# Target volume per atom for Na2Te (antifluorite): search over biaxial strain in the (001) plane

This search targets a volume per atom of 31.3 Å³, within 0.1 Å³, for Na2Te (antifluorite), varying the biaxial strain in the (001) plane. All runs use PBEsol in VASP. Calculations are available only at the following settings: -2.4, -1.6, -0.8 and 0 %.

The search starts at 0 %, with a result of 31.6 Å³. It is known that stretching a crystal usually gives it more volume. As the value was too high, the search moved to -1.6 %, and the result was 31.0 Å³.

The linear estimate from the last two runs is about -0.80 %. The run is made at -0.8 %, the nearest available setting, and gives 31.3 Å³. The result agrees with the target of 31.3 Å³ within the tolerance, so no further runs were made.